The task is to locate the pressure at which Li2SiPb (P6_3/mmc) reaches a density of 4.830 g/cm³, with a tolerance of 0.010 g/cm³. Calculations were done with PBEsol in GPAW. Runs are available only at 0, 0.5, 1 and 2 GPa.

At 0 GPa, the starting point, the result is 4.753 g/cm³. So far the value is too low, and pressure raises the density. On that basis 0.5 GPa is next. Outcome: 4.828 g/cm³. This lies within tolerance of the target of 4.830 g/cm³, and the search ends after two runs.